Which of 11 crystals that contain tantalum has a formation energy of -1.3149 eV/atom, within 0.0300 eV/atom? We calculate the formation energy with PBEsol in VASP 6.6.1, one candidate at a time. For each candidate, the volume per atom is already known from earlier calculations:

| candidate | structure | volume per atom (Å³) |
|---|---|---|
| Ta4Si3Ge | Pmmm | 15.67 |
| TaNb2CN2 | I4mm | 10.70 |
| Li2TaSe2 | P-4m2 | 19.82 |
| Hf3Ta3C2N | P3 | 14.37 |
| Ti3Ta3C4 | P3m1 | 12.54 |
| ZrTaV2N4 | R-3m | 9.83 |
| TaNb2CN2 | C2 | 10.83 |
| TaNbRe2 | C2/m | 15.87 |
| TaNbAsP | Imm2 | 16.28 |
| Ta4PtSnC4 | P3m1 | 15.58 |
| TaPt2Te2Se4 | C2/m | 23.52 |

Among crystals that contain tantalum, a larger volume per atom mostly goes with a higher formation energy, as earlier results show. The search uses this to choose its candidates. The first candidate, Ta4PtSnC4, gives 0.1334 eV/atom. A smaller volume per atom should bring the value down, so we try ZrTaV2N4 (9.83 Å³) and find -1.3167 eV/atom. After two runs, ZrTaV2N4 gives -1.3167 eV/atom and meets the target of -1.3149 eV/atom.